The question addressed here is what pressure gives Ni7Si2Ge2 (P3m1) a density of 8.062 g/cm³, to within 0.020 g/cm³. Each step is a calculation with PBEsol, carried out in VASP 6.6.1. The available settings are limited to 0, 2, 4, 6 and 8 GPa.

The first run, at 0 GPa, gives 7.947 g/cm³. The current value is too low, and pressure raises the density. The search therefore continued with 2 GPa, which produced 8.028 g/cm³.

The last step went in the right direction but not far enough, so the next run is at 4 GPa, further on. It gives 8.107 g/cm³. Neither 2 GPa nor 4 GPa gives a result within the tolerance, although 8.062 g/cm³ lies between them. Of the two, 2 GPa is nearer, with 8.028 g/cm³. A linear estimate between the two results puts the target at about 2.9 GPa.